### The biaxial strain in the (110) plane at which KLaSn2O6 (P4/mmm) has the wanted band gap

Goal: find the biaxial strain in the (110) plane at which KLaSn2O6 (P4/mmm) has a band gap of 1.802 eV (±0.010 eV). All runs used PBEsol+D3(BJ) in VASP. Relaxation was done separately, with LDA. Runs are only available at 0, +0.5, +1 and +1.5 %.

First run at +0.5 %, result 1.706 eV. That is too low, and one run doesn't tell which way to go, so I tried +1.5 %: 1.522 eV.

Drawing a straight line through the last two results gives about -0.02 %. At 0 %, the closest setting, the result is 1.799 eV. This is within the tolerance, and the search is done.